The aim is the strain along [111] under uniaxial stress giving AlAs (zinc blende) a minimum direct gap of 2.07 eV, within 0.01 eV, found by LDA calculations in CP2K 2026.2. The computed data cover only the settings -3, -2, -1 and 0 %.

The first run, at 0 %, gives 2.10 eV. A value above the target at the outermost setting leaves settings on one side only. The next, -2 %, yields 2.03 eV. By a straight line through the two latest runs, the target lies at about -0.9 %, so -1 % is next, giving 2.07 eV. The target of 2.07 eV is thus met within the tolerance.

All runs are summarized below in the order in which they were carried out.

```
strain (%)  minimum direct gap (eV)
0                              2.10
-2                             2.03
-1                             2.07
```